We want the strain along [110] under uniaxial stress at which Co3NiSi8 (Pm-3m) has a volume per atom of 12.67 Å³, give or take 0.01 Å³. The runs below use PBEsol in VASP. Only the following settings are available for the runs: -1, 0, +1 and +2 %.

At -1 % the result is 12.53 Å³. The value so far is too low. Since stretching a crystal usually gives it more volume, the next setting to try is 0 %, and that gives 12.57 Å³. A linear estimate from the last two runs says about +2.5 %. So the next run is at +2 %, the nearest available, giving 12.67 Å³. That is within the tolerance, so the search stops here.

All of the runs discussed so far, in the sequence they were performed:

```
strain (%)  volume per atom (Å³)
-1                         12.53
0                          12.57
2                          12.67
```